In this exercise, we look for the biaxial strain in the (0001) plane at which TaWMoN3 (R3) has a density of 13.62 g/cm³, to within 0.04 g/cm³. The calculations use PBEsol in VASP 6.6.1. In this exercise, calculations are limited to 0, +1.5, +3 and +4.5 %.

Our first run is at +3 %. The result is 13.05 g/cm³. At this point the result is too low, and stretching a crystal usually lowers its density. The search therefore continues with 0 %, which yields 13.61 g/cm³. We are within the tolerance now, so the search stops here after two runs.